Selection of a crystal with a target elastic constant C44 from crystals of space group P3m1

The question is which of 10 crystals of space group P3m1 has an elastic constant C44 of 19.69 GPa, within 3.00 GPa. Candidates were calculated one after another with PET-MAD-S 1.6 using UPET. The following table gives the volume per atom of the candidates, taken from earlier calculations.

```json
[
  {"candidate": "CsRbSnF6", "volume per atom (Å³)": 18.0},
  {"candidate": "GaInP2", "volume per atom (Å³)": 22.9},
  {"candidate": "ScAl2Ga3N6", "volume per atom (Å³)": 11.5},
  {"candidate": "Ge2Sn9C", "volume per atom (Å³)": 30.6},
  {"candidate": "Ga2InAsP2", "volume per atom (Å³)": 22.9},
  {"candidate": "Si7PbC8", "volume per atom (Å³)": 11.3},
  {"candidate": "CdSnPbSe3", "volume per atom (Å³)": 26.6},
  {"candidate": "Cd2SiGeN4", "volume per atom (Å³)": 12.8},
  {"candidate": "Zn2CdHgS4", "volume per atom (Å³)": 22.5},
  {"candidate": "YScInN3", "volume per atom (Å³)": 12.8}
]
```

For crystals of space group P3m1, earlier results indicate that the elastic constant C44 is mostly lower where the volume per atom is larger. This was taken into account when the candidates were chosen.

The search was begun with Si7PbC8, for which 118.99 GPa was obtained. The target having been exceeded, Ge2Sn9C was chosen for its larger volume per atom of 30.6 Å³. Its calculation gave 17.60 GPa. The result matches the target of 19.69 GPa, and the search among the crystals was ended.